Among 9 crystals of space group R32 that contain oxygen, we looked for one with a formation energy of -1.902 eV/atom, within 0.060 eV/atom. The formation energy was calculated with PBEsol in the unnamed code, candidate by candidate.

The table below lists the known mean atomic mass of each candidate.

<table>
<tr><th>candidate</th><th>mean atomic mass (u)</th></tr>
<tr><td>SrSc2TiO6</td><td>32.1</td></tr>
<tr><td>YScO3</td><td>36.4</td></tr>
<tr><td>ZnSnO3</td><td>46.4</td></tr>
<tr><td>YGaO3</td><td>41.3</td></tr>
<tr><td>SrSc2ZrO6</td><td>36.5</td></tr>
<tr><td>LaFe2BiO6</td><td>55.6</td></tr>
<tr><td>SrSc2NbO6</td><td>36.6</td></tr>
<tr><td>SrSc2HfO6</td><td>45.2</td></tr>
<tr><td>LaIn2BiO6</td><td>67.4</td></tr>
</table>

The choice followed earlier results for crystals of space group R32 that contain oxygen. In these, the formation energy was mostly higher where the mean atomic mass was higher.

The search began with SrSc2TiO6, which gave -3.163 eV/atom. Too low. The next candidate needed a higher mean atomic mass. LaFe2BiO6 had 55.6 u and gave -1.846 eV/atom. That result lay within the tolerance. This was the crystal looked for, found after two runs.